The aim is to find the thickness of a film with (100) faces at which the work function of Sc2AlIn2N5 (C2/m) equals 5.09 eV to within 0.01 eV. Calculations were performed with PBEsol in VASP 6.6.1. Within this data set, the setting takes the values 4.6, 9.1, 13.7 and 18.3 Å only.

A first run was made at 4.6 Å. It gives 4.97 eV. An end setting was used first and its value is too low. Only one side is left to search, and 9.1 Å comes next, with 5.06 eV.

The target has not yet been reached in this direction. A run further on, at 18.3 Å, gives 5.12 eV. The runs at 9.1 Å and 18.3 Å lie on either side of the target. The intermediate setting 13.7 Å gives 5.09 eV. This meets the target within the tolerance, so the search terminates.